Finding the pressure at which H4CSN2 (Pnma) reaches a target band gap

Sought: the pressure that brings the band gap of H4CSN2 (Pnma) to 3.01 eV, within 0.03 eV. Each run uses SG4 in VASP 6.6.1. The crystal structures were relaxed beforehand with HSE06+D3. The choice is limited to 0, 2, 4, 6 and 8 GPa, since calculations are possible at these settings and at no others.

The first run, at 0 GPa, gives 3.40 eV. The opening run, at the extreme setting, gave a value above the target. That leaves settings on a single side, and 2 GPa came next, with a result of 3.15 eV. A straight line through the last two runs reaches the target at about 3.1 GPa. The nearest available setting, 4 GPa, gives 3.02 eV. Since the result is within the tolerance, the search ends.